NaAlSi (P4/nmm): search over pressure for a target c-axis thermal expansion coefficient at 300 K

Task: find the pressure at which the c-axis thermal expansion coefficient at 300 K of NaAlSi (P4/nmm) reached 15.5 ×10⁻⁶/K, within 0.5 ×10⁻⁶/K. Calculations were run with PBEsol in VASP. Settings available for the runs: 0, 2, 4 and 6 GPa. Nothing in between could be run.

The first run, at 0 GPa, gave 24.2 ×10⁻⁶/K. The first run had used a setting at one end of the range, and its result was too high. Only settings on one side were left, so 4 GPa came next. It gave 15.7 ×10⁻⁶/K. The result lay within the tolerance, so the search stopped there.